Searching crystals of space group P-6m2 for a given density

Among 17 crystals of space group P-6m2 we look for a crystal whose density is 4.634 g/cm³ to within 0.400 g/cm³. Each candidate is calculated separately with PBEsol, using VASP.

The mean atomic mass of each candidate is already known and listed below.

```
candidate,mean atomic mass (u)
FeCo4Ni3,58.5
Ta4VN5,84.5
InAsS2,63.5
GaIn5N6,60.7
LaMg2Te3F,84.2
Pd8SiGe3,91.4
Fe6Si2GeSn3,68.3
Fe2SiGe,53.1
Nb2MoCN2,53.6
K6TeC,46.8
MnIn2FeO6,43.6
VCr2N3,32.8
Mg2ScSe3F,49.9
IrMo3,120.0
Na2AlBC2,18.0
Na3BrCl2,36.6
K3IBr2,67.3
```

Among crystals of space group P-6m2, earlier results show a common trend: the higher the mean atomic mass, the higher the density, in most cases. This trend directs the search.

For K6TeC, chosen first, the result is 2.047 g/cm³. Since the value falls short of the target, we turn to a crystal with a higher mean atomic mass, InAsS2 (63.5 u). Its result is 4.810 g/cm³. After two runs, InAsS2 is found to meet the target with 4.810 g/cm³.